# Finding a crystal with a set formation energy among crystals of space group P4mm that contain germanium

Which of 13 crystals of space group P4mm that contain germanium has a formation energy of -0.24 eV/atom, within 0.02 eV/atom? I calculate the formation energy one candidate at a time with LAK in VASP. Known mean nearest-neighbour distances from earlier calculations, one per candidate:

```
candidate,mean nearest-neighbour distance (Å)
Ta2Mo2Si7Ge,2.63
HfTaV2Ge2,2.64
IrRuSiGe,2.56
Nb2Mo2Si7Ge,2.64
CoRuSiGe,2.39
CoPdSiGe,2.40
TaV2MoGe2,2.60
ZrTaV2Ge2,2.64
Ca2LaGeP,2.82
W2Mo2Si7Ge,2.60
CoPtSiGe,2.38
Ti2GePbO6,1.96
TiTaV2Ge2,2.61
```

Within crystals of space group P4mm that contain germanium, earlier results link a larger mean nearest-neighbour distance to a lower formation energy in most cases. I let this steer the search.

The first candidate is CoPtSiGe, and its formation energy comes out as -0.08 eV/atom. The result is above the target. Next is CoPdSiGe, whose mean nearest-neighbour distance is larger at 2.40 Å. It gives 0.01 eV/atom. Against the rule of thumb, CoPdSiGe moved the value away from the target. The mean nearest-neighbour distance does not decide everything. Since the result is above the target, we look for a larger mean nearest-neighbour distance. IrRuSiGe, at 2.56 Å, gives -0.24 eV/atom. This crystal fits the requirement. Search complete.